A search was made for the strain along [010] under uniaxial stress at which the band gap of YTaO4 (P2/c) equals 4.003 eV to within 0.004 eV, using PBE as implemented in GPAW 26.7.0. Calculations are available only at -2, -1, 0, +1 and +2 %, so the search is confined to these settings.

The search begins at 0 %, where the value is 4.034 eV. Since the value exceeds the target and one run gives no indication of direction, the next calculation is placed at -1 %, yielding 4.015 eV.

From the last two runs, a linear estimate puts the target at roughly -1.6 %. The closest setting that can be used is -2 %, where the value is 4.005 eV. That result falls within the tolerance, which brought the search to an end.